Setting the density of W3MoO12 (P4mm) by adjusting the biaxial strain in the (001) plane

Using PBE in VASP, we look for the biaxial strain in the (001) plane that brings the density of W3MoO12 (P4mm) to 6.01 g/cm³, within 0.01 g/cm³. Only the settings -1.6, -0.8, 0, +0.8 and +1.6 % are available for runs.

We start at 0 %, which gives 6.06 g/cm³. So far the result is too high, and we know that stretching a crystal usually lowers its density. That points to +0.8 % as the next setting. It gives 6.01 g/cm³. That is close enough to the target of 6.01 g/cm³, and the search stops after two runs.